# Search over biaxial strain in the (100) plane for a chosen density of PtRhMo2 (Pmm2)

At which biaxial strain in the (100) plane does the density of PtRhMo2 (Pmm2) reach 13.691 g/cm³, within 0.020 g/cm³? I answer this with PBEsol calculations in VASP. Runs are possible at -1.6, -0.8, 0, +0.8 and +1.6 %, and at no settings outside this list.

I start at 0 %, which gives 13.896 g/cm³. So far the result has been too high. Stretching a crystal usually lowers its density, which is why I chose +1.6 % for the next run. The result was 13.701 g/cm³. The search is complete after two runs, as the result falls within the tolerance.